A target change in volume per atom among point defects in crystals that contain tellurium

The aim is to find which of 15 point defects in crystals that contain tellurium has a change in volume per atom of 2.0 %, within 0.2 %. The change in volume per atom is calculated for one candidate at a time with PET-OMAD-S in UPET.

Earlier calculations provide the distance to the site's neighbours of each candidate, as listed below.

\begin{tabular}{lrrr}
\hline
candidate & crystal structure & defect & mean distance to neighbours (Å) \\
\hline
AlGaAg2Te4 & I-4 & Ge-doped, cell of 32 atoms & 2.705 \\
AgPTeS & Cc & 25\% As & 2.368 \\
AlCd2AgTe4 & Pmm2 & Br-doped, cell of 32 atoms & 3.059 \\
Mg3Ag2Te4 & P-43m & Se-doped, cell of 36 atoms & 2.647 \\
Hg4TeSe2S & Amm2 & 6.25\% Cu & 2.431 \\
HgZnTe2 & P-4m2 & 6.25\% Bi & 2.722 \\
SnPb4Te5 & R-3m & 8.33\% In & 3.115 \\
Zn2TeSe & P-4m2 & Cd-doped, cell of 32 atoms & 2.693 \\
Sn2TeS & R-3m & P-doped, cell of 28 atoms & 2.817 \\
ZnCu2GeTe4 & I-4 & In-doped, cell of 32 atoms & 2.799 \\
IrTeSe & R3 & P-doped, cell of 24 atoms & 2.456 \\
Cd4HgTe5 & I-4 & Ga-doped, cell of 30 atoms & 2.662 \\
TaAu3Te2S2 & Cmm2 & 25\% Bi, −0.8\% biaxial strain in the (010) plane & 2.819 \\
InCuTe2 & I-42d & Si-doped, cell of 32 atoms & 2.633 \\
BeTe & wurtzite & Bi-doped, cell of 36 atoms & 2.445 \\
\hline
\end{tabular}

The choice was guided by earlier results for point defects in crystals that contain tellurium, among which those with a larger distance to the site's neighbours mostly also have a larger change in volume per atom.

For the first candidate, Cd-doped Zn2TeSe, the result is 1.3 %. The value lies below the target. The next candidate, In-doped ZnCu2GeTe4, has a larger distance to the site's neighbours of 2.799 Å and gives 2.0 %. This is within the tolerance, and the search ended after two runs with this crystal.